Question: which biaxial strain in the (001) plane gives ScAlGaN3 (I4mm) a band gap of 0.84 eV, within 0.01 eV? It is answered by runs with revPBE in GPAW 26.7.0. The setting must be one of -3, -2, -1 and 0 %, as no other runs are possible.

To begin, 0 % is tried, giving 0.92 eV.

At the outermost setting the value was already too high. The remaining settings therefore all lie on one side, and -1 % comes next, giving 0.90 eV.

Since the last step helped but fell short, -2 % comes next. It gives 0.87 eV.

Next comes -3 %, the available setting nearest to -3.0 %, where a straight line through the last two runs reaches the target. It gives 0.84 eV.

The search therefore ends here, after four runs, with a result close enough to 0.84 eV.